This page records a search among 15 crystals that contain indium for a mean nearest-neighbour distance of 2.177 Å, with a tolerance of 0.050 Å. Each candidate is calculated in turn with PET-MAD-S 1.6 in UPET.

The following table lists the candidates together with their mean atomic mass, known beforehand.

```json
[
  {"candidate": "InAg (P4/mmm)", "mean atomic mass (u)": 111},
  {"candidate": "VInSi2O8 (I-4m2)", "mean atomic mass (u)": 29},
  {"candidate": "InCuSeS (P3m1)", "mean atomic mass (u)": 72},
  {"candidate": "Ga2InBi2P (P3m1)", "mean atomic mass (u)": 117},
  {"candidate": "InBH4S (F-43m)", "mean atomic mass (u)": 23},
  {"candidate": "AlGa6InSb8 (F-43m)", "mean atomic mass (u)": 96},
  {"candidate": "Ga2In4Sb3As3 (Cm)", "mean atomic mass (u)": 99},
  {"candidate": "GaIn5SbP5 (Pmm2)", "mean atomic mass (u)": 77},
  {"candidate": "InAlN2 (C2/m)", "mean atomic mass (u)": 42},
  {"candidate": "GaInTe2 (I4/mcm)", "mean atomic mass (u)": 110},
  {"candidate": "Sc2GaInN4 (P4mm)", "mean atomic mass (u)": 41},
  {"candidate": "Al3InP4 (Pm)", "mean atomic mass (u)": 40},
  {"candidate": "InAgS2 (R-3m)", "mean atomic mass (u)": 72},
  {"candidate": "GaIn3P4 (Cmmm)", "mean atomic mass (u)": 67},
  {"candidate": "Y2AlIn3N6 (Amm2)", "mean atomic mass (u)": 53}
]
```

The choice is guided by earlier results for crystals that contain indium, in which candidates with a higher mean atomic mass mostly have a larger mean nearest-neighbour distance.

Starting with InAgS2, the result is 2.683 Å.

This is above the target, so we move to a crystal with a lower mean atomic mass, namely VInSi2O8 (29 u), which gives 1.695 Å.

The last two results, taken on a straight line, reach the target at a mean atomic mass of approximately 50 u. The candidate closest to this value is Y2AlIn3N6 (53 u), for which the result is 2.184 Å.

That matches the target of 2.177 Å, and the search stops after three runs.